Using PBEsol calculations in VASP 6.6.1, one crystal at a time, we look among 9 crystals that contain chlorine for a density of 3.53 g/cm³, within 0.05 g/cm³.

Each candidate is listed below together with its mean atomic mass, which is known beforehand.

```
candidate                   mean atomic mass (u)
Cs2GeSnBr3Cl3 (Pmmm)                          80
Cs2AgAuBr2Cl4 (Fmmm)                          87
MgCoAsCl (P3m1)                               48
CsZnCl3 (cubic perovskite)                    61
LaScBr4Cl2 (Pm)                               72
LiNbCl6 (R-3)                                 39
NaClO3 (P2_13)                                21
CsKAgSbCl6 (F-43m)                            61
Cs4WSnCl12 (P4/mmm)                           70
```

For crystals that contain chlorine, earlier results indicate that mean atomic mass and density mostly rise together: those with a higher mean atomic mass tend to have a higher density. We let this steer the search.

We start with LiNbCl6, for which the calculation gives 2.80 g/cm³. We are below the target and therefore move to a higher mean atomic mass. For CsKAgSbCl6, at 61 u, we find 3.50 g/cm³. We have therefore found the crystal we were looking for, after two runs in total.